The aim of this part of the work was to locate the biaxial strain in the (010) plane for which the minimum direct gap of Sb2O3 (Pccn) equals 1.939 eV within a tolerance of 0.009 eV. The calculations were carried out with PBEsol in Quantum ESPRESSO 7.5. Since runs are possible only at -0.5, 0, +0.5 and +1 %, the answer is restricted to these values.

Starting at 0 %, we obtain 1.956 eV.

The value is above the target, but a single point cannot reveal which way to move, so a further calculation at −0.5 % was performed. It gives 1.909 eV. The search closed without success. Of the two adjacent settings −0.5 % and 0 %, whose results enclose the target of 1.939 eV, 0 % comes nearer with 1.956 eV, but still lies outside the tolerance, as does the other. Interpolating linearly between them gives about −0.18 % for the target.